### Looking through crystals of three elements for a crystal of the right longitudinal speed of sound

Here the search is over 12 crystals of three elements for a longitudinal speed of sound of 4.607 km/s, allowing 0.200 km/s. The calculations are done one at a time with PBEsol in VASP 6.6.1. From earlier calculations, the mean nearest-neighbour distance of each candidate is already known:

\begin{tabular}{lr}
\hline
candidate & mean nearest-neighbour distance (Å) \\
\hline
LuAlIn2 (P4/mmm) & 3.11 \\
CsNbO3 (cubic perovskite) & 2.22 \\
WGeO4 (I4\_1md) & 1.97 \\
Al6PN5 (P31m) & 1.93 \\
CaTiO3 (R-3) & 1.96 \\
GaIn2As3 (P3m1) & 2.54 \\
Sc3TlC (Pm-3m) & 2.44 \\
YAgS2 (P3m1) & 2.53 \\
InCu2Au (P3m1) & 2.60 \\
BaLiSb (P6\_3/mmc) & 3.08 \\
TlBiTe2 (R-3m) & 3.19 \\
Sc3GeSn (Pm-3m) & 2.68 \\
\hline
\end{tabular}

For crystals of three elements, earlier results show that those with a larger mean nearest-neighbour distance mostly have a lower longitudinal speed of sound. That helps decide which candidate to try next. The first candidate, Sc3TlC, gives 5.901 km/s. That is too high, so the next candidate should have a larger mean nearest-neighbour distance: InCu2Au, with 2.60 Å. It gives 3.620 km/s. A linear estimate based on the last two results points to a mean nearest-neighbour distance of around 2.53 Å. I took YAgS2, whose mean nearest-neighbour distance of 2.53 Å is closest, and got 4.488 km/s. So this is the one, and the search ends after three runs.